For ZnGa2O4 (spinel) we seek the strain along [111] under uniaxial stress that brings its birefringence to -0.0091, allowing a tolerance of 0.0007. The calculations are run with r2SCAN+D3(BJ)-ATM in the unnamed code. Only the settings -1.5, -1, -0.5 and 0 % can be computed. Intermediate values are not available.

A first calculation at 0 % yields 0.0000. The opening run, at an extreme setting, gave too high a value. That leaves settings on a single side. Next is -1 %, with a result of -0.0095. The value is now close enough to -0.0091, and no further runs are needed.